Among 15 films that contain tungsten, a crystal with a surface energy of 0.972 J/m², within 0.050 J/m², was sought. Candidates were calculated one after another with EAM in LAMMPS 22 Jul 2025.

Earlier calculations had already given the mean nearest-neighbour distance of every candidate. These values were as follows.

| candidate | crystal structure | film | mean nearest-neighbour distance (Å) |
|---|---|---|---|
| W2Mo3(010) | Fmmm | 8.9 Å | 2.71 |
| W2Mo5(0001) | R-3m | 19.0 Å | 2.70 |
| W4Mo(0001) | R-3m | 4.5 Å | 2.63 |
| TaAgW3(010) | Cm | 9.1 Å | 2.72 |
| AuW(110) | CsCl type | 4.5 Å | 2.76 |
| TiW7(010) | Cmmm | 8.9 Å | 2.73 |
| WMo6(001) | C2/m | 15.7 Å | 2.69 |
| W3Mo(0001) | R-3m | 4.6 Å | 2.62 |
| W3Mo2(010) | Fmmm | 8.9 Å | 2.72 |
| WMo4(100) | C2/m | 12.9 Å | 2.69 |
| Ta3WMo2(110) | P4/mmm | 6.8 Å | 2.75 |
| WMo8(100) | I4/mmm | 9.4 Å | 2.72 |
| Ta2WMo(010) | Immm | 9.2 Å | 2.75 |
| TiW6(110) | C2/m | 13.0 Å | 2.71 |
| W6Mo(110) | C2/m | 13.0 Å | 2.71 |

Among films that contain tungsten, a larger mean nearest-neighbour distance had mostly gone with a lower surface energy in earlier results, and the candidates were chosen accordingly. First, Ta2WMo(010) was calculated, giving 2.200 J/m². The result exceeded the target, and AuW(110), whose mean nearest-neighbour distance was 2.76 Å, was chosen for its larger mean nearest-neighbour distance. It gave 0.956 J/m². This was the crystal that had been looked for, and the search ended.